This section searches for the pressure that gives AlCo (CsCl type) a mean nearest-neighbour distance of 2.4402 Å, with a tolerance of 0.0020 Å. All runs use PBEsol, as implemented in SIESTA. Calculations are available only at 0, 3, 6 and 9 GPa.

The search begins at 0 GPa, with a result of 2.4510 Å. The value so far is too high. Since pressure usually brings the atoms closer together, the next setting is 6 GPa, which gives 2.4280 Å. The last two runs, joined by a straight line, point to about 2.8 GPa. At 3 GPa, the nearest available setting, the result is 2.4392 Å. The target value 2.4402 Å is reached within the tolerance, which ends the search.